Using PBE+D3 in CP2K 2026.2, the effective hole mass is calculated for candidates from a set of 13 crystals that contain bismuth, one after another, until one reaches 0.69 mₑ within 0.06 mₑ.

The table below lists the minimum direct gap of each candidate, taken from earlier calculations.

| candidate | structure | minimum direct gap (eV) |
|---|---|---|
| BaLiBi | P-62m | 0.5 |
| InBiSe3 | P2_1/m | 0.4 |
| Zn3Bi2S2Cl8 | C2/m | 2.7 |
| Li3Bi | Fm-3m | 1.3 |
| LuBiO3 | P3m1 | 1.5 |
| Bi4S3O3 | C2 | 1.1 |
| BiSbSe2Br2 | P2_1/m | 1.4 |
| BiSb3S6 | R3m | 0.3 |
| BiSCl | Pnma | 1.8 |
| BiBr3 | P-31m | 2.5 |
| Cd3Bi2S2Cl8 | C2/m | 2.7 |
| BiCl3 | P-31m | 2.9 |
| BiSb3S6 | Cm | 0.3 |

Earlier results for crystals that contain bismuth indicate that the minimum direct gap and the effective hole mass mostly rise together. Candidates with a larger minimum direct gap are therefore expected to have a larger effective hole mass.

The search begins with BaLiBi, and the calculation gives 0.14 mₑ. The result lies below the target, so the search turns to LuBiO3, whose minimum direct gap of 1.5 eV is larger. Its calculated value is 0.46 mₑ. A straight line fitted to the previous two results reaches the target at a minimum direct gap of about 2.2 eV. Of those not yet calculated, BiBr3 (2.5 eV) comes nearest and yields 1.15 mₑ. From the last two results, a linear estimate puts the target at a minimum direct gap of about 1.8 eV. The best match among the remaining candidates is BiSCl, with 1.8 eV. It gives 0.69 mₑ. This crystal meets the target of 0.69 mₑ within the tolerance, and the search ends after four runs.